Screening of crystals of 5 elements for a target elastic constant C13

Question: which of 13 crystals of 5 elements has an elastic constant C13 of 43.74 GPa, within 4.00 GPa? The elastic constant C13 is calculated with PBE in the unnamed code, one candidate at a time. Table: mean nearest-neighbour distance of the candidates, from earlier calculations.

| candidate | structure | mean nearest-neighbour distance (Å) |
|---|---|---|
| ZrHfSiGeO8 | I-4 | 1.80 |
| YScAlBiO6 | R3 | 2.05 |
| LuNbSiGeO8 | I-4m2 | 1.78 |
| In2Ag2IBr2Cl | P4mm | 2.89 |
| Na3LiNb2Sb2O12 | R3 | 2.05 |
| Sr4TaNbAl2O12 | I4/mmm | 2.10 |
| LuScAlBiO6 | R3 | 2.04 |
| Lu3ScAl2Ga2O12 | R3 | 1.98 |
| Zn4SiGeSn2O12 | R3 | 1.92 |
| TaNbAl2Pb4O12 | I4/mmm | 2.11 |
| ZrHfTiGeO8 | I-4 | 1.88 |
| Zn3Hg3TeSe3S2 | P31m | 2.50 |
| Al2B2AsPN2 | P3m1 | 1.79 |

In earlier results for crystals of 5 elements, mean nearest-neighbour distance and elastic constant C13 mostly move in opposite directions, with a larger mean nearest-neighbour distance corresponding to a lower elastic constant C13. Candidates are chosen accordingly.

The search begins with ZrHfTiGeO8, for which the calculated elastic constant C13 is 117.97 GPa.

Above target, so the next choice is Zn3Hg3TeSe3S2, with a larger mean nearest-neighbour distance of 2.50 Å. It yields 31.25 GPa.

Below target, so the next choice is TaNbAl2Pb4O12, with a smaller mean nearest-neighbour distance of 2.11 Å. It yields 111.89 GPa.

The closest result was that of Zn3Hg3TeSe3S2, 31.25 GPa. By the computed values and the search rule, the wanted mean nearest-neighbour distance lies between 2.11 Å and 2.50 Å. The list of untried candidates contains none in this range, and the search ends here without a match.